For SiGeSn (Ima2), I searched for the share of Sn replaced by Pb that sets its lattice parameter b to 12.60 Å, within 0.02 Å, using PBEsol in VASP. The settings available to me were limited to 0, 25, 50, 75 and 100 %.

I started at 75 % and got 12.94 Å.
The result is too high, and I do not yet know which way to turn. At 25 %, I get 12.60 Å.
That is close enough to the target of 12.60 Å, so the search ends after two runs.